Candidates from 9 crystals of space group P-62m that contain silicon are calculated one by one with SevenNet-0 in SevenNet until one has a Young's modulus of 75.72 GPa within 3.00 GPa. The formation energy of each candidate, known from earlier calculations, is listed below.

| candidate | formation energy (eV/atom) |
|---|---|
| Ni6Si2Ge | -0.45 |
| Ru6Si2B | -0.35 |
| ZrHfRe2Si2 | -0.77 |
| V10Si3Sn3 | -0.17 |
| TiMoSi | -0.75 |
| Ti3Co3Si2Ge | -0.78 |
| CaCuSi | -0.29 |
| Zr3Co3Si2Ge | -0.75 |
| Hf3Co3Si2Ge | -0.76 |

Earlier results for crystals of space group P-62m that contain silicon show that those with a higher formation energy mostly have a lower Young's modulus, which guides the choice. The first candidate, Ti3Co3Si2Ge, gives 146.84 GPa. Too high. The next candidate has a higher formation energy: CaCuSi, at -0.29 eV/atom, gives 77.59 GPa. This crystal matches the target of 75.72 GPa within tolerance and is the one sought, found after two runs.